# Choosing the pressure that gives Cu (fcc) a wanted volume per atom

This search concerns Cu (fcc) and its volume per atom. The target is 12.03 Å³, with a tolerance of 0.03 Å³. The setting to vary is the pressure, and the runs use PBE in the unnamed code. Calculations are available only at -2, -1, 0, 0.9, 2.1, 4.5, 9, 15 and 22.5 GPa.

The first setting tried is 0 GPa. The calculation gives 11.95 Å³. The last value was too low. It is known that pressure lowers the volume per atom. We therefore try -2 GPa. With this setting the result is 12.12 Å³. A straight line through the two latest runs suggests about -0.94 GPa. The run is made at -1 GPa, the closest available setting. It gives 12.03 Å³. That meets the target of 12.03 Å³. No further runs are needed.